We determine, through calculations with PBEsol in VASP 6.6.1, the pressure at which the mean nearest-neighbour distance of HfTiV2O8 (P2) equals 1.9046 Å within 0.0006 Å. Runs were possible at 0, 1.5, 3 and 4.5 GPa and at no other settings, which limits the question to these points.

We begin at 1.5 GPa, which yields 1.9126 Å. The value so far was too high. Because pressure usually brings the atoms closer together, the next run used 3 GPa, which gave 1.9085 Å.

Drawing a straight line through the last two results places the target near 4.4 GPa. The run at 4.5 GPa, the nearest possible setting, gives 1.9045 Å. This lies within the tolerance, so the search ends here.